Tuning the volume per atom of WMoN2 (P3m1) by biaxial strain in the (10-10) plane

Which biaxial strain in the (10-10) plane gives WMoN2 (P3m1) a volume per atom of 9.89 Å³, within 0.01 Å³? Runs with PET-OMAD-S in UPET 0.3.1 settle it. Calculations are limited to the settings -1, -0.5, 0, +0.5 and +1 %.

A first calculation at -0.5 % yields 9.84 Å³. The current result is too low. Because stretching a crystal usually gives it more volume, the step goes to 0 %. It gives 9.89 Å³. The result is close enough to 9.89 Å³, and the search ends here.